For Zn2TeSe (P-4m2), the pressure is sought at which the volume per atom comes to 24.3 Å³, with a tolerance of 0.1 Å³. Each run uses PBEsol as implemented in VASP 6.6.1. The available runs are restricted to the settings 0, 2, 4 and 6 GPa.

The initial run is made at 0 GPa and gives 25.1 Å³. It is known that pressure lowers the volume per atom. With the present value too high, the appropriate next setting is 4 GPa, and it gives 23.6 Å³. Drawing a straight line through the two most recent results gives about 2.1 GPa for the target. The run at 2 GPa, the nearest available setting, gives 24.3 Å³. This lies within the tolerance, and the search is complete after three runs.